## Search over biaxial strain in the (11-20) plane for a wanted density of IClO (R-3)

At which biaxial strain in the (11-20) plane does the density of IClO (R-3) reach 3.85 g/cm³ within 0.01 g/cm³? Determined by calculations with PBEsol in VASP. Runs are possible only at -0.8, 0, +0.8 and +1.6 %.

Starting at 0 %, the result is 3.89 g/cm³. +1.6 % comes next, because the value is too high and stretching a crystal usually lowers its density. It yields 3.82 g/cm³. By a straight line through the last two runs, the target lies at about +0.91 %. Run at +0.8 %, the nearest available: 3.86 g/cm³. That matches 3.85 g/cm³ within tolerance, and the search stops here, after three runs.

Runs in chronological order:

<table>
<tr><th>strain (%)</th><th>density (g/cm³)</th></tr>
<tr><td>0</td><td>3.89</td></tr>
<tr><td>1.6</td><td>3.82</td></tr>
<tr><td>0.8</td><td>3.86</td></tr>
</table>